Goal: find the biaxial strain in the (001) plane that brings the density of Zr3GeO8 (I-42m) to 6.08 g/cm³ within 0.01 g/cm³, using LDA calculations in CP2K 2026.2. The settings open to me are -0.8, 0, +0.8 and +1.6 %. Nothing in between can be run.

Starting point: 0 %, with a result of 6.21 g/cm³.

It is known that stretching a crystal usually lowers its density. The value I have is too high, so I stepped to +1.6 % on the appropriate side and obtained 6.08 g/cm³. That is within tolerance, so I stopped there.